### Finding a crystal with a given maximum atomic spin moment among films that contain oxygen

Goal: one of 8 films that contain oxygen with a maximum atomic spin moment of 1.225 μB, within 0.100 μB. Candidates are calculated singly with PBE in CP2K 2026.2. The crystal structures used here had been relaxed beforehand with PBEsol. The density of states near the Fermi level of each candidate is known from earlier calculations and is listed below.

\begin{tabular}{lrrr}
\hline
candidate & crystal structure & film & DOS within 0.2 eV of the Fermi level (states/eV per atom) \\
\hline
TiRuO4(100) & Cmmm & 6.5 Å & 0.68 \\
Ti3SO5(110) & – & 10 Å, S at the surface & 0.15 \\
TiOF(0001) & R-3m & 5.8 Å & 0.69 \\
TaCrO4(010) & Cmmm & 9.8 Å & 0.14 \\
Mg5Mn2Zn3O10(001) & – & 11 Å, Mn at the surface & 0.04 \\
CrO2(100) & – & 9 Å, O at the surface & 0.37 \\
SrFeCuO3(010) & Amm2 & 3.9 Å & 0.31 \\
VO2(001) & rutile & 5.6 Å & 0.45 \\
\hline
\end{tabular}

Earlier results for films that contain oxygen show that those with a higher density of states near the Fermi level mostly have a smaller value of maximum atomic spin moment. I use this to choose the next candidate.

The first candidate is TiRuO4(100), with a maximum atomic spin moment of 0.000 μB.

The result is below the target. Next is CrO2(100), with a lower density of states near the Fermi level of 0.37 states/eV per atom, which gives 2.466 μB.

Above the target. A crystal with a higher density of states near the Fermi level comes next, VO2(001) with 0.45 states/eV per atom, giving 1.252 μB.

The result lies within the tolerance, so this crystal is the one sought.